## Adjusting biaxial strain in the (010) plane to reach a given minimum direct gap in LaYSiGeO7 (P1)

Task: find the biaxial strain in the (010) plane at which the minimum direct gap of LaYSiGeO7 (P1) reaches 6.01 eV, within 0.01 eV. Calculations with HSE06 in the unnamed plane-wave code answer this. All structures had been relaxed with PBEsol before these calculations. Permitted settings for the runs are 0, +1.2, +2.4 and +3.6 %. Intermediate values are not available.

A first calculation at +1.2 % yields 6.12 eV. Above target, direction unknown. Next run at 0 %: 6.15 eV.

Wrong direction. A run at +3.6 %, on the other side, gives 6.01 eV. This meets the target: +3.6 % gives 6.01 eV, after three runs.

For reference, the runs described above are tabulated below in chronological order.

| strain (%) | minimum direct gap (eV) |
|---|---|
| 1.2 | 6.12 |
| 0 | 6.15 |
| 3.6 | 6.01 |